Which of 12 crystals that contain aluminium has a minimum direct gap of 0.5 eV, within 0.1 eV? Candidates are calculated one at a time with WC in FLEUR MaX-R8.1. The calculations used crystal structures relaxed with PBEsol.

The mean atomic mass of each candidate is already known and is listed below.

| candidate | structure | mean atomic mass (u) |
|---|---|---|
| YSc2AlN4 | Cm | 32.7 |
| GaAlSb2 | P-4m2 | 85.1 |
| YAl2GaN4 | P-42m | 33.6 |
| AlBPN | P3m1 | 20.7 |
| YAlN2 | R-3m | 36.0 |
| AlGa2Ag3O6 | C2/m | 48.8 |
| AlGaInSb3 | Imm2 | 96.1 |
| Al2GaP2N | Imm2 | 33.3 |
| Al3SbAs2 | I-4m2 | 58.8 |
| AlAgS2 | P3m1 | 49.7 |
| GaAlAs2 | Pmn2_1 | 61.6 |
| AlInCu2O4 | P2/m | 41.6 |

Among crystals that contain aluminium, a higher mean atomic mass has mostly gone together with a smaller minimum direct gap in earlier results, and the choice was made accordingly. The first candidate is YAl2GaN4, with a minimum direct gap of 2.5 eV. The value is above the target, and AlGaInSb3, with a higher mean atomic mass of 96.1 u, is tried next. It gives 0.2 eV. A straight line through the last two results puts the target at a mean atomic mass of about 87.9 u. Of the crystals left, GaAlSb2 comes nearest, at 85.1 u, and gives 0.5 eV. With this result the search is complete: this crystal is the one required.